Finding the strain along [11-20] under uniaxial stress that gives HfSe2 (CdI2 type) the minimum direct gap I want

Which strain along [11-20] under uniaxial stress brings the minimum direct gap of HfSe2 (CdI2 type) to 2.188 eV, within 0.008 eV, can be answered with HSE06+D3(BJ) calculations in VASP, and that is what was done here. Before these calculations, all structures had been relaxed with r2SCAN+D3(BJ). Keep in mind that the available settings are limited to -1.5, -1, -0.5 and 0 %.

At 0 %, the first result is 2.241 eV.
The first run used the setting at the very end of the range, and its result was too high, so the search continued with the settings on the only side left, beginning with -0.5 %. It gave 2.187 eV.
The result is within the tolerance, which ends the search after two runs.